For TaNbN2 (P-6m2), we seek the biaxial strain in the (0001) plane that yields a volume per atom of 10.578 Å³ to within 0.030 Å³, by means of PET-OMAD-S calculations in UPET 0.3.1. No settings other than -2, -1, 0, +1 and +2 % were included in the calculations.

A first run is performed at 0 % and gives 10.441 Å³. The present value is too low. Because stretching a crystal usually gives it more volume, the appropriate next setting is +2 %, and this yields 10.704 Å³. A linear estimate based on the last two runs places the target near +1.0 %. The closest setting available is +1 %, which yields 10.574 Å³. As this matches 10.578 Å³ within the tolerance, the procedure is complete after three runs.